Which of 9 crystals that contain lutetium has a density of states near the Fermi level of 0.479 states/eV per atom, within 0.010 states/eV per atom? The density of states near the Fermi level is calculated for one candidate at a time with PBE+D3 in CP2K. The candidates are listed below together with their mean atomic mass, which does not need to be calculated.

```
candidate    structure  mean atomic mass (u)
LuTe         rock salt                   151
LuS          rock salt                   104
LuS           wurtzite                   104
Lu2BiSb           R-3m                   170
LuS        zinc blende                   104
LuIn3       Cu3Au type                   130
LuS          NiAs type                   104
LuSe         rock salt                   127
Lu2BiP            R-3m                   147
```

The choice of candidates is guided by earlier results for crystals that contain lutetium: there, a higher mean atomic mass mostly comes with a lower density of states near the Fermi level.

The search begins with LuS (NiAs type), which gives 0.583 states/eV per atom. The last result exceeds the target, so LuIn3 is calculated next, with a higher mean atomic mass of 130 u. It gives 0.412 states/eV per atom. From the last two points, a straight line predicts a mean atomic mass of roughly 120 u. The nearest remaining crystal is LuSe, with 127 u. It yields 0.470 states/eV per atom. That meets the target of 0.479 states/eV per atom within the tolerance, and the search stops after three runs.